The question was at which pressure the minimum direct gap of BaZnF4 (R-3m) reached 8.651 eV, within 0.040 eV. We answered it with GLLB-SC calculations in GPAW 26.7.0. The geometries came from an earlier relaxation with PBEsol. We could run the calculations at 0, 5, 10 and 15 GPa and at no other settings.

We started at 0 GPa. The result was 8.004 eV.

The first run had used the setting at one end of the range. Its result was too low. Only settings on one side were left. The next was 10 GPa. It gave 8.625 eV.

The result was close enough to the target of 8.651 eV. The search ended after two runs.